## Finding a target transverse speed of sound among crystals of the Cu3Au type

This section records a search among 16 crystals of the Cu3Au type for one with a transverse speed of sound of 2.1 km/s, within 0.1 km/s. Each candidate was calculated in turn with r2SCAN in the unnamed code.

For all candidates, the mean atomic mass was known beforehand. It is listed here.

```
candidate	mean atomic mass (u)
NbZn3	72.3
CoCu3	62.4
Cd3Pd	110.9
LuIn3	129.9
Ni3Pd	70.6
CoPt3	161.0
NbPt3	169.5
Ti3Au	85.1
LaIn3	120.8
AgAu3	174.7
Cd3Cu	100.2
TiPt3	158.3
YAl3	42.5
ScAl3	31.5
Al3Rh	46.0
NbRh3	100.4
```

For crystals of the Cu3Au type, earlier results indicate that a higher mean atomic mass mostly goes with a smaller value of transverse speed of sound, and I chose the candidates with this in mind.

My first calculation was for ScAl3. The result is 5.0 km/s.

The result lies above the target, so the next candidate was CoPt3, with a higher mean atomic mass of 161.0 u. Its result is 2.3 km/s.

A straight line through the last two results puts the target at a mean atomic mass of about 170.6 u. Of the remaining candidates, NbPt3 comes closest (169.5 u), and it gives 2.1 km/s.

This crystal is the one I was looking for.